## Which share of Ta replaced by Y gives TaSe2 (sheet) the wanted film height

The question here is which share of Ta replaced by Y brings the film height of TaSe2 (sheet) to 3.432 Å, within 0.005 Å. I ran PET-OMat-S in UPET to find it. The available runs cover 0, 8.33, 14.29 and 25 % and nothing in between.

My first calculation is at 25 %. It gives 3.451 Å.

My first run used a setting at one end of the available range, and the value came out too high. That left only the settings on one side. I ran 8.33 % next, and it gave 3.418 Å.

A straight line through the last two runs reaches the target at about 15.4 %. The nearest setting available is 14.29 %, which gives 3.434 Å.

This lies close enough to the target of 3.432 Å, and I stopped after three runs.